Using PBE in SIESTA, we determine the biaxial strain in the (100) plane at which PbZrO3 (Amm2) attains a density of 7.98 g/cm³, to within 0.03 g/cm³. We compute this quantity only at -3, -1.5, 0, +1.5 and +3 %.

The first run, at -1.5 %, gives 7.80 g/cm³.
The value so far is too low. Since stretching a crystal usually lowers its density, the next run uses -3 %, which gives 7.97 g/cm³.
This result lies within the tolerance, and the search ends.